Below, 13 crystals that contain fluorine are examined one at a time until one has a formation energy within 0.0600 eV/atom of -2.6191 eV/atom. Each formation energy is calculated with PBE+D4 in CP2K. The table below lists the mean nearest-neighbour distance of each candidate, taken from earlier calculations.

```
candidate      structure  mean nearest-neighbour distance (Å)
CdF2              rutile                                 2.24
LiF            rock salt                                 2.03
Rb4SrMgZn2F12     I4/mmm                                 2.24
AgF            rock salt                                 2.48
Cs2RbAgF6          Fm-3m                                 2.42
K2NaBiF6          P4/mmm                                 2.37
NaF            rock salt                                 2.35
Rb2NaBiF6         P4/mmm                                 2.40
HgF2              rutile                                 2.16
MgF2              rutile                                 2.01
Cs2NaAgF6          Fm-3m                                 2.37
Na4SrSe2F2        P4/mmm                                 2.53
Cs2KAgF6           Fm-3m                                 2.40
```

The choice is guided by what earlier results show for crystals that contain fluorine: where the mean nearest-neighbour distance is larger, the formation energy is mostly higher as well.

For the first candidate, Rb4SrMgZn2F12, the formation energy comes out as -2.9377 eV/atom. The value lies below the target. The next candidate, NaF, has a larger mean nearest-neighbour distance of 2.35 Å and yields -2.7470 eV/atom. A straight line through the last two results puts the target at a mean nearest-neighbour distance of about 2.42 Å. Of the remaining candidates, Cs2RbAgF6 comes nearest (2.42 Å), and it gives -2.1015 eV/atom. The value is too high, which points to a smaller mean nearest-neighbour distance. The next choice, K2NaBiF6 at 2.37 Å, yields -2.5741 eV/atom. The search therefore ends with this crystal.